There are 11 crystals that contain selenium to choose from. We want one with a net spin moment per atom of 1.36 μB, give or take 0.05 μB. We calculate one candidate at a time with r2SCAN+rVV10 in VASP 6.6.1. Before these calculations, the structures had been relaxed with a different method, rev-vdW-DF2.

We already have the density of states near the Fermi level for each candidate from earlier calculations. Here they are.

```
candidate         DOS within 0.2 eV of the Fermi level (states/eV per atom)
VPt2Se6 (P-3m1)                                                         0.4
FeSe (NiAs type)                                                        0.9
FeSe (rock salt)                                                        1.5
CrPtSe4 (P-3m1)                                                         0.3
VReSe4 (P-6m2)                                                          0.6
FeNiTeSe (Pmm2)                                                         1.0
ZrVSe2S2 (P-3m1)                                                        0.3
Fe2TeSe (P4mm)                                                          0.6
ReWSe4 (P-6m2)                                                          0.4
MnFeTeSe (Pmm2)                                                         0.5
CrNiAs2Se6 (C2)                                                         0.3
```

I used a trend from earlier results for crystals that contain selenium. In these, a higher density of states near the Fermi level mostly comes with a larger net spin moment per atom.

1. First we calculate FeSe (rock salt). It gives 1.82 μB.
2. Since the result is too high, we look for a lower density of states near the Fermi level. FeSe (NiAs type) has 0.9 states/eV per atom. Its result is 1.34 μB.

The value is close enough to 1.36 μB. This crystal is the answer.